Setting the lattice parameter b of PtIr5W6 (Pmm2) through the pressure

The task is set for PtIr5W6 (Pmm2). At which pressure does its lattice parameter b come to 13.37 Å, within 0.01 Å? Calculations with PBE in CP2K 2026.2 are used to answer this. No settings other than 0, 2.5, 5 and 10 GPa can be used for the runs.

The starting point is 0 GPa. There, 13.43 Å is found. 2.5 GPa is chosen next. The reason is that the current value is too high and pressure usually shortens the lattice parameters. The run at 2.5 GPa gives 13.40 Å. From a linear estimate, the target is expected near 5.0 GPa. So 5 GPa is used, as the closest setting. The result is 13.37 Å. The target of 13.37 Å is therefore reached within the tolerance. The search stops here.

All runs described above are listed below in the order in which they were made.

```
pressure (GPa),b (Å)
0,13.43
2.5,13.40
5,13.37
```